# Screening crystals that contain chlorine for a target mean nearest-neighbour distance

Which of 8 crystals that contain chlorine has a mean nearest-neighbour distance of 1.907 Å, within 0.030 Å? The mean nearest-neighbour distance is calculated with SevenNet-0+D3(BJ) in SevenNet, one candidate at a time. Each candidate's mean atomic mass is known beforehand and listed below.

```
candidate               mean atomic mass (u)
MgB2Cl8 (P-3m1)                         30.0
Li6PClO5 (F-43m)                        14.5
ZrHfCl8 (P2)                            55.3
KClO4 (F-43m)                           23.1
Cs2AlInBrCl5 (I4mm)                     66.5
Cs2AlInBr4Cl2 (I4/mmm)                  79.8
ZrTiN2Cl2 (Pmm2)                        39.7
SbI3Cl7F (P1)                           64.1
```

Earlier results for crystals that contain chlorine show that a higher mean atomic mass mostly goes with a larger mean nearest-neighbour distance. This guides the choice among the candidates.

The first candidate is Li6PClO5, with a mean nearest-neighbour distance of 1.851 Å. Since the value is too low, the search moves to a higher mean atomic mass: MgB2Cl8 (30.0 u), giving 1.906 Å. The value falls inside the tolerance, so the search stops with this crystal.